Search over biaxial strain in the (010) plane for a prescribed in-plane stress of Y2TaNbO8 (C2)

We sought the biaxial strain in the (010) plane at which the in-plane stress of Y2TaNbO8 (C2) reaches 3.5 GPa, within 0.7 GPa, using SevenNet-l3i5 calculations in SevenNet. Runs are available at -2.4, -1.2, +1.2 and +2.4 % and at no other settings.

Starting at −1.2 %, we obtain −3.9 GPa. The current value is too low. As more stretching needs more tensile stress, the appropriate next setting is +2.4 %, and this yields 6.5 GPa. A linear estimate based on the last two points places the target near +1.4 %. We therefore ran at +1.2 %, the closest setting available, and obtained 3.4 GPa. This lies within the tolerance, and the search ends here.